Which of 11 crystals of space group R3m that contain oxygen gives a formation energy of -1.6796 eV/atom? We accept results within 0.0800 eV/atom. Calculations use SCAN in VASP 6.6.1, one candidate at a time. Earlier calculations give the volume per atom of each candidate. The table below lists them.

<table>
<tr><th>candidate</th><th>volume per atom (Å³)</th></tr>
<tr><td>LuGaO3</td><td>12.578</td></tr>
<tr><td>GaInO3</td><td>12.079</td></tr>
<tr><td>NaAsCO</td><td>29.145</td></tr>
<tr><td>K2IBrO6</td><td>16.964</td></tr>
<tr><td>NaPCO</td><td>19.704</td></tr>
<tr><td>NaGeNO</td><td>17.106</td></tr>
<tr><td>CsClO3</td><td>19.040</td></tr>
<tr><td>ZrAlAg2BO6</td><td>12.767</td></tr>
<tr><td>K2ZrAlBO6</td><td>13.810</td></tr>
<tr><td>NaCNO</td><td>13.505</td></tr>
<tr><td>NaSiNO</td><td>16.007</td></tr>
</table>

For crystals of space group R3m that contain oxygen, earlier results link volume per atom and formation energy. A larger volume per atom usually means a higher formation energy. The choice follows that link.

First up is NaPCO, with a formation energy of -0.5903 eV/atom.

This is too high. So we pick a crystal with a smaller volume per atom: NaCNO, at 13.505 Å³. It gives -1.0896 eV/atom.

The result is above the target. The next candidate should have a smaller volume per atom. We take GaInO3, whose volume per atom is 12.079 Å³, and get -1.6320 eV/atom.

This is the crystal the search was after. It took three runs to find it.